We wish to know the biaxial strain in the (0001) plane at which the band gap of GaIn3Se3S (P3m1) comes to 0.87 eV, give or take 0.06 eV. Calculations with r2SCAN+rVV10, carried out in the unnamed plane-wave code, will settle the question. The calculations can be carried out only at the following settings: -3, -1.5, 0, +1.5 and +3 %.

The first run, at +1.5 %, gives 0.59 eV. This is too low, and a single run cannot tell us which way to go, so a second run is made at +3 %. It gives 0.30 eV. Drawing a straight line through the two most recent results, we expect the target near +0.1 %. We therefore run at 0 %, the closest setting to hand, and obtain 0.90 eV. We are within the tolerance, so the search is complete.